At what volume per atom does Pb (fcc) have a pressure of 1.6 GPa, within 0.3 GPa? Calculations with revPBE in the unnamed plane-wave code answer this. Runs exist for 28.881, 29.11, 30.193, 30.323, 31.536, 32.142, 34.133, 35.445 and 36.758 Å³ only.

The first run, at 35.445 Å³, gives −2.2 GPa. At this point the value is too low. From physics, a smaller volume means a higher pressure, so 30.323 Å³ comes next, with a result of 3.4 GPa.

On a straight line through the previous two results the target falls at about 31.97 Å³. Running at 32.142 Å³, the nearest setting, gives 0.7 GPa. Drawing a straight line through the two latest results puts the target near 31.54 Å³. At 31.536 Å³, the nearest setting, the result is 1.5 GPa. Here the result is close enough to 1.6 GPa to fall within the tolerance, which ends the search.